The mean nearest-neighbour distance is to be 2.3495 Å, within 0.0300 Å, for one of 12 crystals of space group P3m1. Candidates are calculated singly with PBEsol, using GPAW 26.7.0.

The table gives the known mean atomic mass of each candidate.

| candidate | mean atomic mass (u) |
|---|---|
| Ba3AsPS8 | 59.6 |
| Zn4TeSeS2 | 66.5 |
| AuPdSnBi | 157.8 |
| Si5GeC6 | 23.8 |
| In2CoNi2 | 81.2 |
| InCuAgPd3 | 100.9 |
| NbVN2 | 43.0 |
| CaInAs | 76.6 |
| Ga2InSb2As | 95.5 |
| MgZnHgTe3 | 112.2 |
| TaWMo3P5 | 80.8 |
| Si5PbC6 | 35.0 |

In earlier results for crystals of space group P3m1, the mean atomic mass and mean nearest-neighbour distance mostly rise together, a higher mean atomic mass going with a larger mean nearest-neighbour distance. This shapes the choice.

The first candidate is Zn4TeSeS2. Its mean nearest-neighbour distance comes out at 2.3833 Å. Too high, so NbVN2 is tried next, with its lower mean atomic mass of 43.0 u. Result: 1.8957 Å. Linearly, the target corresponds to a mean atomic mass of about 64.9 u. Among the remaining crystals, Ba3AsPS8, with 59.6 u, is nearest. It gives 2.3339 Å. That matches the target within the tolerance, and the search is complete after three runs.